Among 10 crystals that contain tantalum, which has a bulk modulus of 241.06 GPa, within 5.00 GPa? To find out, we calculated the bulk modulus of one candidate at a time with PET-MAD-S 1.6 in UPET. The following table lists the formation energy of each candidate, taken from earlier calculations.

| candidate | structure | formation energy (eV/atom) |
|---|---|---|
| HfTa2SiC4 | P3m1 | -0.2038 |
| ScTaC2 | P6_3/mmc | -0.7060 |
| TaVCN | Cm | -0.8895 |
| TiTaSi3Ge | C2 | -0.4481 |
| TaW | CsCl type | -0.0819 |
| Ta2MoN3 | P-6m2 | -1.0133 |
| Ta3Nb2C5 | C2/m | -0.7249 |
| TaNbMo2As4 | Pm | -0.4599 |
| Ta2Nb2CN3 | Cmmm | -1.0717 |
| ZrTa4W3C8 | R3m | -0.4122 |

Among crystals that contain tantalum, a higher formation energy mostly goes with a lower bulk modulus, according to earlier results. This guides which candidate to try next.

Starting with TaVCN, we obtain a bulk modulus of 271.34 GPa. Too high a value calls for a higher formation energy. The next candidate is ScTaC2, at -0.7060 eV/atom, and it gives 202.62 GPa. The linear estimate based on the last two results is a formation energy of about -0.8086 eV/atom. We therefore calculated Ta3Nb2C5, whose formation energy of -0.7249 eV/atom is the closest among those left, and obtained 237.74 GPa. This crystal is the one we were looking for, and the search ends here.